# Searching among crystals of space group R-3m for a given effective hole mass

The task was to find which of 15 crystals of space group R-3m had an effective hole mass of 0.57 mₑ, within 0.04 mₑ. The effective hole mass was calculated with GLLB-SC in GPAW 26.7.0 for one candidate at a time. For the geometry, structures that had previously been relaxed with PBEsol were used. Earlier calculations had given the band gap for each candidate, as shown in the following table.

```
candidate  band gap (eV)
SrMgF4             11.42
BaBeTe2             1.56
Zr3Si3N8            2.64
Sr2AsBr             3.05
RbBiS2              2.73
YTlS2               2.70
Si3Ge3N8            4.50
NaSbTe2             1.40
Li9P2N              2.63
ZrSn3S8             1.67
Sr2PCl              3.23
MgPbSe2             1.49
Mg2PI               2.56
ScAlN2              2.33
CaMgO2              8.01
```

Earlier results showed a trend for crystals of space group R-3m: those with a larger band gap mostly had a larger effective hole mass. This guided which candidate was tried.

The first candidate was ZrSn3S8, with a calculated effective hole mass of 0.93 mₑ. Because the result was too high, the search turned to a smaller band gap. NaSbTe2, with a band gap of 1.40 eV, gave 0.54 mₑ. The result was within the tolerance, so this crystal was the one looked for.